Picking from films that contain titanium by density of states near the Fermi level

Candidates are 14 films that contain titanium. Want density of states near the Fermi level at 0.621 states/eV per atom, within 0.030 states/eV per atom. PBEsol in VASP 6.6.1, one at a time. Below is the mean nearest-neighbour distance for every candidate, taken from earlier calculations.

| candidate | crystal structure | film | mean nearest-neighbour distance (Å) |
|---|---|---|---|
| Ti2N(001) | I4_1/amd | 11.0 Å | 2.038 |
| HfTiAg(100) | I4mm | 6.1 Å | 2.779 |
| Ti4CN3(110) | P4/mmm | 8.5 Å | 2.033 |
| TiSi2(100) | Fddd | 3.6 Å | 2.449 |
| HfTiSiC(100) | Pmn2_1 | 6.1 Å | 2.012 |
| ZrHf3Ti2N6(100) | C2/m | 14.1 Å | 2.139 |
| TiTaAl2(110) | Pmmm | 9.3 Å | 2.754 |
| ZrHfTi2N4(100) | I4/mmm | 8.8 Å | 2.095 |
| Hf2TiC2O(110) | I4/mmm | 6.8 Å | 2.148 |
| TiW2(11-20) | CdI2 type | 8.9 Å | 2.627 |
| TiCo(110) | CsCl type | 12.5 Å | 2.479 |
| TiNbSi4(001) | C2/m | 7.2 Å | 2.460 |
| HfTi2N3(10-10) | P-3m1 | 5.3 Å | 1.946 |
| Ti2AlCu(001) | P2_1/m | 22.5 Å | 2.617 |

Among films that contain titanium, earlier results link a larger mean nearest-neighbour distance to a higher density of states near the Fermi level in most cases. The choice follows this.

Started with ZrHf3Ti2N6(100). Got 0.400 states/eV per atom.

Under target, so larger mean nearest-neighbour distance next. Candidate TiSi2(100), mean nearest-neighbour distance 2.449 Å. Result: 0.650 states/eV per atom.

This is the one. We stop here.